Matching a wanted band gap within crystals that contain zinc

Which of 13 crystals that contain zinc has a band gap of 2.4 eV, within 0.1 eV? To find out, I calculated the band gap with PW91 in GPAW for one candidate after another. I took the crystal structures as relaxed with PBE and did not relax them again.

Each candidate is listed below with its mean atomic mass, known in advance.

| candidate | mean atomic mass (u) |
|---|---|
| Mg2Zn2TeSeS2 (P1) | 56.26 |
| Zn2GeSnN4 (Pc) | 47.27 |
| Zn5Hg3S8 (P3m1) | 74.07 |
| Mg3ZnSeS3 (Amm2) | 39.18 |
| ZnBeTeSe (R3m) | 70.24 |
| Zn2Al3InO8 (Cm) | 32.47 |
| CdZnS2 (P6_3mc) | 60.48 |
| Mg2Zn2SeS3 (Amm2) | 44.32 |
| ZnF2 (rutile) | 34.46 |
| Zn5CdTeS5 (P3m1) | 60.60 |
| ZnSiP2 (I-42d) | 38.85 |
| MgZn5TeS5 (P3m1) | 53.26 |
| MgZn3Se2S2 (P3m1) | 55.31 |

For crystals that contain zinc, the earlier data suggest a pattern: the mean atomic mass and the band gap mostly move in opposite directions. So when I needed a smaller band gap, I looked at candidates with a higher mean atomic mass.

1. I started with ZnBeTeSe, whose band gap came out as 1.4 eV.
2. Since the result was too low, the next candidate needed a lower mean atomic mass. I chose Mg2Zn2TeSeS2, with 56.26 u, and got 1.4 eV.
3. Too low. I picked Mg2Zn2SeS3 next, with a lower mean atomic mass of 44.32 u, and obtained 2.1 eV.
4. Following a straight line through the last two results leads to a mean atomic mass of about 39.20 u. I ran Mg3ZnSeS3, the nearest remaining candidate at 39.18 u, and obtained 2.4 eV.

The value is close enough to 2.4 eV, so this crystal is the one I wanted, found after four runs.